Among 14 crystals that contain lithium, we want one whose density comes to 2.34 g/cm³, within 0.30 g/cm³. The calculations use LAK in VASP, one candidate at a time. Before we start, the table shows the known mean atomic mass of every candidate.

| candidate | mean atomic mass (u) |
|---|---|
| NaLiSO (P3m1) | 19.5 |
| Li2ZnGe (F-43m) | 38.0 |
| LiTiO2 (P4/mmm) | 21.7 |
| LiCuAu (Imma) | 89.2 |
| CaLi2 (I4/mmm) | 18.0 |
| NaLi2Sb (Heusler) | 39.7 |
| LiTaCu2S4 (P-42m) | 55.4 |
| Li3Si (Cu3Au type) | 12.2 |
| Li4IBr3 (Pm-3m) | 49.3 |
| LiZnAs (half-Heusler) | 49.1 |
| Li2Al3AgTe6 (P31m) | 80.7 |
| Li4ClF3 (Pm-3m) | 15.0 |
| LiCuPt (Imma) | 88.5 |
| Li2WSnO6 (R3) | 41.2 |

For crystals that contain lithium, a higher mean atomic mass mostly goes with a higher density, as earlier results show. That helps us decide which candidate to try.

Our first candidate, LiCuPt, gives 9.42 g/cm³. The value is above the target. We move to a lower mean atomic mass and pick Li4ClF3, with 15.0 u, which gives 2.38 g/cm³. This is the one we were after, with the target of 2.34 g/cm³ met, and the search ends after two runs.